## Tuning the density of Cr2Mo5 (Fmmm) through the biaxial strain in the (001) plane

The aim of this part of the work was to locate the biaxial strain in the (001) plane for which the density of Cr2Mo5 (Fmmm) equals 9.607 g/cm³ within a tolerance of 0.010 g/cm³. The calculations were carried out with PBEsol in VASP. Since runs are possible only at -1, 0, +1 and +2 %, the answer is restricted to these values.

At 0 %, the initial run gives 9.709 g/cm³.
It is known that stretching a crystal usually lowers its density. As the current result was too high, this pointed to +2 % as the next setting, and the run there gave 9.520 g/cm³.
The straight line defined by the last two results crosses the target at approximately +1.1 %, so the next run was made at +1 %, the nearest available setting. It yields 9.611 g/cm³.
The result is thus within the tolerance, and the search concluded after three runs in total.

All calculations referred to in the preceding paragraphs are gathered in the table below, listed chronologically.

| strain (%) | density (g/cm³) |
|---|---|
| 0 | 9.709 |
| 2 | 9.520 |
| 1 | 9.611 |